The search covers 9 crystals of space group Fmm2. The goal is a phonon-limited resistivity at 300 K of 33.76 μΩ cm within 1.00 μΩ cm, calculated for each candidate in turn with r2SCAN in the unnamed code. For each candidate we already know the Drude plasma energy from previous calculations, as the table shows.

```
candidate	Drude plasma energy (eV)
V3WSi2	3.524
V3MoSi2	3.641
ZrTa2MoSi2	2.978
Ti3MoSi2	3.442
Ta3MoSi2	3.806
ZrHfTa2Si2	4.048
Zr3WSi2	3.703
Ta3WSi2	3.981
Zr3MoSi2	3.516
```

For crystals of space group Fmm2, previous calculations show that Drude plasma energy and phonon-limited resistivity at 300 K mostly move in opposite directions. A higher Drude plasma energy thus points to a lower phonon-limited resistivity at 300 K, and we choose accordingly.

You start with V3MoSi2, which gives 71.09 μΩ cm.

Since the value exceeds the target, Ta3WSi2 comes next, with a higher Drude plasma energy of 3.981 eV. It gives 45.39 μΩ cm.

Too high, so you choose ZrHfTa2Si2, whose Drude plasma energy is higher at 4.048 eV. The calculation gives 27.06 μΩ cm.

None of the untried candidates has a Drude plasma energy between 3.981 eV and 4.048 eV, the range that the results and the search rule point to. The search therefore ends without a match after three runs. The closest value comes from ZrHfTa2Si2: 27.06 μΩ cm.